Question: at which pressure does the band gap of LuAl2BiO6 (Fm-3m) reach 2.467 eV, within 0.009 eV? Calculations with PBEsol in FLEUR MaX-R8.1 answer it. Runs are available only at 0, 3, 6 and 9 GPa.

The first run is at 0 GPa. It gives 2.405 eV. The first run sat at an extreme setting and came out too low. That leaves settings on one side only. 3 GPa is next. It gives 2.464 eV. That is close enough to 2.467 eV. Search done after two runs.